**Screening films with (010) faces for a given band gap**

Question: which of 9 films with (010) faces has a band gap of 3.062 eV, within 0.100 eV? The band gap is calculated with PBE in Quantum ESPRESSO, one candidate at a time. Mean nearest-neighbour distance for each candidate, from earlier calculations:

| candidate | crystal structure | film | mean nearest-neighbour distance (Å) |
|---|---|---|---|
| TiTaW2(010) | Cmm2 | 6.9 Å | 2.72 |
| MgSiN2(010) | Pna2_1 | 16.2 Å | 1.81 |
| ScInN2(010) | Cmmm | 18.3 Å | 2.24 |
| TaNbO5(010) | Cm | 3.9 Å | 1.86 |
| Bi4PClO4(010) | C2/m | 3.9 Å | 2.25 |
| Zr2HfAl3Ni3(010) | Amm2 | 5.9 Å | 2.54 |
| ZrTiNi2(010) | – | 10 Å, Ti at the surface | 2.55 |
| Zn3Te2S(010) | Cm | 6.3 Å | 2.44 |
| ZrO2(010) | P2_1/c | 5.2 Å | 1.98 |

For films with (010) faces, earlier results indicate that the band gap is mostly smaller where the mean nearest-neighbour distance is larger. The search uses this to decide which candidate to try. The first candidate is TiTaW2(010). Its band gap is 0.000 eV. Too low. Next is a crystal with a smaller mean nearest-neighbour distance, TaNbO5(010) at 1.86 Å. Result: 2.770 eV. This is too low. The next candidate is MgSiN2(010), whose mean nearest-neighbour distance is smaller, at 1.81 Å. It gives 3.021 eV. This is the one that was looked for, with the target of 3.062 eV met.